# The longitudinal speed of sound across crystals that contain niobium and the search for a target value

We search 13 crystals that contain niobium for a longitudinal speed of sound of 7.001 km/s. The tolerance is 0.100 km/s. Candidates are calculated one at a time with PET-OMat-S in UPET. For each candidate, earlier calculations provide the volume per atom. These values are collected below.

```
candidate,structure,volume per atom (Å³)
Hf2NbMoC4,R3m,11.66
NbV2C,Cmcm,12.04
TaNb3Si8,C222,14.80
NbWMo2,Imm2,16.44
HfNbSiC,R3m,14.99
TaNbSb2,Imm2,21.55
Nb2V2Si4As3P,I4mm,15.20
NbCoSi,P-62m,13.57
NbW,CsCl type,17.12
NbSiBi,P4/nmm,19.93
Nb3AlAgMo3,Pmm2,16.84
Nb4C5,I4/m,12.27
NbCo2,cubic Laves,12.65
```

We know something from earlier results. In crystals that contain niobium, the longitudinal speed of sound is mostly lower when the volume per atom is larger. The search uses this. The search begins with TaNb3Si8, which gives 7.258 km/s. Above the target, so we move to a larger volume per atom. Nb2V2Si4As3P (15.20 Å³) yields 7.034 km/s. This is the crystal we wanted. No further candidates are needed.